# Tuning the density of KCl (rock salt) by share of K replaced by Cs

Runs with PET-MAD-S 1.6 in UPET 0.3.1 are used to pin down the share of K replaced by Cs at which the density of KCl (rock salt) equals 1.98 g/cm³, to within 0.06 g/cm³. We can run at 0, 25, 50, 75 and 100 % and at no other settings.

Starting at 25 %, the result is 2.33 g/cm³.

That is too high, and one run does not show which way to go, so a second run is made at 50 %. It gives 2.66 g/cm³.

The change was in the wrong direction, so 0 %, on the opposite side, is tried next. It gives 1.99 g/cm³.

Inside the tolerance, so no further runs are needed. Three runs in all.

All runs so far, in the order they were made:

| share replaced (%) | density (g/cm³) |
|---|---|
| 25 | 2.33 |
| 50 | 2.66 |
| 0 | 1.99 |